## Searching gallium-doped crystals that contain silicon for a target change in volume per atom

The question here is which of 9 gallium-doped crystals that contain silicon has a change in volume per atom of 0.86 %, to within 0.07 %. We calculate the change in volume per atom for one candidate at a time with PET-OMat-S in UPET 0.3.1. The table below lists the distance to the site's neighbours for each candidate, taken from earlier calculations.

| candidate | crystal structure | defect | mean distance to neighbours (Å) |
|---|---|---|---|
| MoSiC2 | P6_3mc | Ga-doped, cell of 32 atoms | 2.027 |
| CeIr2Si2 | P4/nmm | Ga-doped, cell of 30 atoms | 2.532 |
| HfSi2SnO8 | I-4m2 | Ga-doped, cell of 36 atoms | 1.824 |
| Zn2SiO4 | I-42d | Ga-doped, cell of 28 atoms | 1.860 |
| La2FeCoSi2 | P-4m2 | Ga-doped, cell of 24 atoms | 2.439 |
| CaIrSi3 | I4mm | Ga-doped, cell of 25 atoms | 2.618 |
| Zr2Ti2Si3Ge | Pm | Ga-doped, cell of 32 atoms | 2.744 |
| Si9Sn5 | R3m | Ga-doped, cell of 42 atoms | 2.550 |
| MgSiN2 | Pna2_1 | Ga-doped, cell of 32 atoms | 1.932 |

Earlier results for gallium-doped crystals that contain silicon show that those with a larger distance to the site's neighbours mostly have a smaller change in volume per atom, which guides the choice.

The first candidate is Ga-doped Si9Sn5, and its change in volume per atom comes out as 0.34 %. The value falls short of the target, which points to a smaller distance to the site's neighbours. The next candidate is Ga-doped La2FeCoSi2, with 2.439 Å, giving 1.32 %. The last two results, taken on a straight line, reach the target at a distance to the site's neighbours of approximately 2.491 Å. The candidate closest to this value is Ga-doped CeIr2Si2 (2.532 Å), for which the result is 0.88 %. The target is reached with Ga-doped CeIr2Si2, at 0.88 %. The search took three runs.